# Finding the biaxial strain in the (0001) plane that gives CaAgGe (P-62m) its target density

For CaAgGe (P-62m), we are looking for the biaxial strain in the (0001) plane that gives a density of 5.63 g/cm³ within 0.01 g/cm³. Each run is an r2SCAN calculation in VASP. We can carry out the calculations at 0, +0.5, +1 and +1.5 %, and at no other settings.

At +0.5 %, the starting point, the result is 5.66 g/cm³. So far the result is too high. Since stretching a crystal usually lowers its density, we moved to +1.5 % next, and that gave 5.60 g/cm³.

From the last two points, a straight line hits the target at roughly +1.00 %. The closest setting on offer is +1 %, with a result of 5.63 g/cm³. With that inside the tolerance, we can stop. The search used three runs altogether.